The biaxial strain in the (001) plane at which GaAs (zinc blende) attains a specified volume per atom

The aim is to find the biaxial strain in the (001) plane at which GaAs (zinc blende) attains a volume per atom of 24.036 Å³ (tolerance 0.050 Å³). Calculations with PBEsol in GPAW are used to answer this. Calculations are available only at the following settings: 0, +1.5, +3 and +4.5 %.

The search begins at 0 %, which gives 23.027 Å³. At this stage the result is too low. It is known that stretching a crystal usually gives it more volume. The search therefore moves to +3 %, where the value is 23.735 Å³. From the last two runs, a linear estimate puts the target at approximately +4.3 %. The nearest setting that can be used is +4.5 %, which gives 24.054 Å³. This lies within the tolerance, and the search ends here.